We search 15 crystals with the cubic Laves structure for a density of 13.885 g/cm³, allowing a deviation of 0.400 g/cm³. The calculations, one candidate at a time, use PBEsol in VASP.

To guide the choice, the table below lists the mean atomic mass of each candidate, which is already known.

```
candidate  mean atomic mass (u)
LuCo2                     97.61
TiMo2                     79.92
YRh2                      98.24
NaPt2                    137.72
NaCd2                     82.60
LuMn2                     94.95
Au2As                    156.29
EuAl2                     68.64
VCr2                      51.64
BaAl2                     63.76
ZrCd2                    105.35
LuAl2                     76.31
YNi2                      68.76
ZrIr2                    158.55
Li2Y                      34.26
```

Since earlier results for crystals with the cubic Laves structure show that those with a higher mean atomic mass mostly have a higher density, we let the mean atomic mass guide our choice. Our first choice is NaPt2. Its density is 13.136 g/cm³. The result lies below the target. Following the rule of thumb, we pick a crystal whose mean atomic mass is higher, namely Au2As (156.29 u), and obtain 13.783 g/cm³. With this result the search is over, because this crystal is the one being sought.